The biaxial strain in the (001) plane at which BeS2 (Cccm) attains a volume per atom of 21.4 Å³, within 0.1 Å³, is sought through calculations with PBEsol in VASP 6.6.1. Values exist only at 0, +1.5, +3 and +4.5 %, with no intermediate settings.

A first calculation at 0 % yields 20.6 Å³.

The value so far is too low. Since stretching a crystal usually gives it more volume, the next run uses +3 %, which gives 21.4 Å³.

As this lies within the tolerance, no further runs are needed. The search took two runs.